Using PBEsol as run in the unnamed plane-wave code, calculations are performed for CdHgS2 (R3m) at several values of the biaxial strain in the (10-10) plane until its volume per atom lies within 0.020 Å³ of 25.182 Å³. Only the settings -0.75, 0, +0.75 and +1.5 % are available for the runs.

The initial run is made at 0 % and gives 25.021 Å³. So far the value is too low. Since stretching a crystal usually gives it more volume, the next setting should lie on the side that corrects this, and +1.5 % was chosen. It gave 25.336 Å³. Drawing a straight line through the last two runs places the target near +0.77 %. The closest setting that can be used is +0.75 %, and there the result is 25.181 Å³. With this result the target of 25.182 Å³ is met within the tolerance, and the search ends.